I searched 10 crystals that contain silicon for a minimum direct gap of 1.063 eV, allowing 0.200 eV either way, calculating one candidate at a time with RPBE in GPAW 26.7.0. All structures come from an earlier relaxation with PBE, and I used them as they were.

The mean atomic mass of each candidate was already known. I list it below.

```
candidate          mean atomic mass (u)
SiC (wurtzite)                    20.05
Si3Ge3N8 (R3)                     29.59
HfSi2O6 (C2)                      36.74
RuSi (P2_13)                      64.58
Cd4SiSnO8 (F-43m)                 51.74
Si2SnO6 (C2)                      30.10
TiSiC2 (P6_3mc)                   24.99
Cd3SiO5 (P4/nmm)                  49.48
SiGeO4 (P6_3)                     27.45
SiSn (P-6m2)                      73.40
```

For crystals that contain silicon, the earlier data suggest a pattern: the mean atomic mass and the minimum direct gap mostly move in opposite directions. So when I needed a smaller minimum direct gap, I looked at candidates with a higher mean atomic mass.

I calculated SiGeO4 first. The result was 4.384 eV. The result was above the target, so the next run was RuSi, with its higher mean atomic mass of 64.58 u. It gave 0.315 eV. A straight line through the last two results puts the target at a mean atomic mass of about 57.75 u. Of the candidates left, Cd4SiSnO8 comes nearest with 51.74 u, and it gave 0.523 eV. Since the result was too low, the next candidate needed a lower mean atomic mass. I chose Cd3SiO5, with 49.48 u, and got 1.050 eV. That matches the target of 1.063 eV within the tolerance, which makes this crystal the one sought. The search took four runs.